At what strain along [110] under uniaxial stress is the minimum direct gap of Sn2Pb3Te3Se2 (I4mm) equal to 0.369 eV, within 0.004 eV? We answer with PBE runs in VASP 6.6.1. Runs are possible only at -3, -1.5, 0 and +1.5 %.

The first run, at 0 %, gives 0.291 eV. Too low. A single run does not tell the direction, so we try +1.5 % as well and get 0.284 eV. That went the wrong way, so the next setting is -3 %, across from the earlier runs. It yields 0.368 eV. This matches 0.369 eV within the tolerance, which ends the search.